Using PBEsol in VASP 6.6.1, we searched for the share of Br replaced by I giving a lattice parameter a of 5.8138 Å for LiBr (rock salt), to within 0.0200 Å. Only the settings 0, 25, 50, 75 and 100 % were accessible to the calculations.

The first run, at 25 %, gave 5.5563 Å. The value was below the target, and the direction was not yet known, so we tried 75 % next. This gave 5.8006 Å. That result lay close enough to the target of 5.8138 Å, so no further runs were made.